Our target is a density of 2.19 g/cm³ for SiO2 (P4_12_12), within 0.03 g/cm³. We vary the pressure and calculate each setting with PET-OMat-S in UPET 0.3.1. The answer has to come from a fixed set of settings, because runs are possible only at 0, 1.5, 3 and 6 GPa.

At 6 GPa, our first run yields 2.78 g/cm³. The last value is too high, and pressure raises the density. So we step to 3 GPa, where the calculation returns 2.54 g/cm³.

The last two runs, joined by a straight line, put the target at about -1.4 GPa. We take 0 GPa as the nearest setting and find 2.18 g/cm³. The run at 0 GPa yields 2.18 g/cm³ and so meets the target of 2.19 g/cm³.